Dependence of the maximum zone-centre phonon frequency without LO shift of CoSi2 (fluorite) on shear strain between [001] and [110]

At what shear strain between [001] and [110] does CoSi2 (fluorite) have a maximum zone-centre phonon frequency without LO shift of 334.62 cm⁻¹, within 0.60 cm⁻¹? Calculations with PBE in the unnamed code answer this. Runs exist for 0, +1.5, +3 and +4.5 % only.

At +3 %, the starting point, the result is 338.38 cm⁻¹. This is too high. A single run does not show which way to go, so a second run is made at 0 %. It gives 329.94 cm⁻¹. On a straight line through the previous two results the target falls at about +1.7 %. Running at +1.5 %, the nearest setting, gives 334.36 cm⁻¹. With that, the result lies within the tolerance, and the search stops after three runs.